We searched 12 crystals of four elements for a crystal whose mean nearest-neighbour distance equals 2.699 Å to within 0.030 Å, calculating one candidate at a time with PBEsol in VASP 6.6.1. The mean atomic mass was already known for every candidate and is listed below.

| candidate | mean atomic mass (u) |
|---|---|
| La2AlGaO6 (R-3) | 47.1 |
| Mn6ZnGaC2 (P4/mmm) | 48.9 |
| ZnGeSnO4 (Imma) | 45.8 |
| RbMgBO3 (P6_3/mmc) | 28.1 |
| Ba2SiGeN4 (I-4) | 53.9 |
| BaNbAl2O6 (I-42m) | 38.0 |
| Zr4Ag4Si5Ge3 (I-42m) | 72.2 |
| CaMgSi2P4 (I-4) | 30.6 |
| Al3GaB2As6 (P31m) | 51.8 |
| ZrTaZnPd (P4mm) | 111.0 |
| Na4SrSe2I2 (P4/mmm) | 65.7 |
| Ti2MnCrO6 (R3) | 29.9 |

Candidates were selected using the trend found earlier for crystals of four elements: a higher mean atomic mass mostly came with a larger mean nearest-neighbour distance.

1. A first calculation for Al3GaB2As6 yielded a mean nearest-neighbour distance of 2.235 Å.
2. The result was too low, so a crystal with a higher mean atomic mass was chosen next: Zr4Ag4Si5Ge3, with a mean atomic mass of 72.2 u. It gave 2.691 Å.

This matched the target of 2.699 Å within the tolerance, so this crystal was the one being looked for.